# Finding the biaxial strain in the (001) plane that gives ZrNbN2 (P4/mmm) a prescribed density

At what biaxial strain in the (001) plane does the density of ZrNbN2 (P4/mmm) come to 7.43 g/cm³? A result within 0.02 g/cm³ is accepted, and each run is made with PBE in the unnamed plane-wave code. Only a limited set of settings is available for the calculations, namely 0, +1.2, +2.4 and +3.6 %.

A starting value of 7.69 g/cm³ is obtained at 0 %. It is known that stretching a crystal usually lowers its density. With the current value too high, the setting is therefore moved to +1.2 %, and 7.56 g/cm³ is obtained. The linear estimate from the last two runs is about +2.4 %. Since +2.4 % is the nearest available setting, it is chosen, and it gives 7.42 g/cm³. The required value, 7.43 g/cm³, is reproduced within the tolerance, and the search is concluded.

The table below lists the runs described above, in the order in which they were performed.

```
strain (%)  density (g/cm³)
0                      7.69
1.2                    7.56
2.4                    7.42
```